### Matching a target minimum direct gap within crystals that contain aluminium

The aim is to identify, among 13 crystals that contain aluminium, a crystal with a minimum direct gap of 4.134 eV within 0.200 eV, calculating the minimum direct gap of one candidate after another with LDA in GPAW 26.7.0. The crystal structures used here had been relaxed beforehand with PBE.

The following table lists the candidates with the mean atomic mass of each, taken as known.

```
candidate,structure,mean atomic mass (u)
AlAgSe2,I-42d,73.2
AlGa5As5P,Pm,65.1
ScAlGa2N4,Pm,33.4
LaLuAl2O6,P-3m1,46.4
LiMgAlF6,P-31c,19.1
AlIn3P4,P-43m,61.9
LaLuAl2O6,Imm2,46.4
Al3SbAsP,P3m1,51.4
AlH3O3,P2_12_12_1,11.1
YScAl2O6,P-3m1,28.4
TaAlO4,C2/m,45.3
SrAl2SnO6,R32,35.6
YAlGaN3,P3m1,37.9
```

The choice is guided by earlier results for crystals that contain aluminium, in which the minimum direct gap mostly falls as the mean atomic mass rises. The crystal ScAlGa2N4 comes first, and its minimum direct gap turns out to be 2.698 eV. That is too low, so a crystal with a lower mean atomic mass is chosen next: LiMgAlF6, whose mean atomic mass is 19.1 u. It gives 7.262 eV. The last two results, taken on a straight line, point to a mean atomic mass of about 28.9 u, so YScAl2O6 is chosen, whose mean atomic mass of 28.4 u is closest among those left. It gives 4.035 eV. This meets the target of 4.134 eV within the tolerance, so this crystal is the match, after three runs.